# Finding the pressure that gives WC (WC type) a chosen basal-plane phonon-limited resistivity at 300 K

The question here is at which pressure the basal-plane phonon-limited resistivity at 300 K of WC (WC type) reaches 11.65 μΩ cm, within 0.06 μΩ cm. We answer it with r2SCAN calculations in the unnamed code. The list of possible settings is short: 0, 2.5, 5 and 7.5 GPa. Nothing outside that list can be run.

Starting at 0 GPa, we get 12.92 μΩ cm. Starting at the edge of the available settings gave a value above what we want. Nothing lies past that edge, so the search can only continue inward, with 5 GPa. That run gives 12.07 μΩ cm.

The linear estimate from the last two runs is about 7.5 GPa. We take 7.5 GPa, the nearest setting we have, which gives 11.66 μΩ cm. That is within the tolerance of the target, so the search ends here.